Sought: the shear strain between [0001] and [11-20] at which HfWN2 (P-6m2) has a mean nearest-neighbour distance of 2.1491 Å, within 0.0020 Å. Calculated with r2SCAN in the unnamed plane-wave code. The settings open to calculation are 0, +2.25, +4.5 and +6.75 %, and no others.

First run at 0 %: 2.1976 Å. The result of the first run, made at an end of the range, is too high. Only settings on one side are left, and +2.25 % comes next, giving 2.1812 Å. Taking the last two runs as a straight line, the target falls at about +6.7 %. The closest setting available, +6.75 %, yields 2.1500 Å. This meets the target within the tolerance. The search ends after three runs.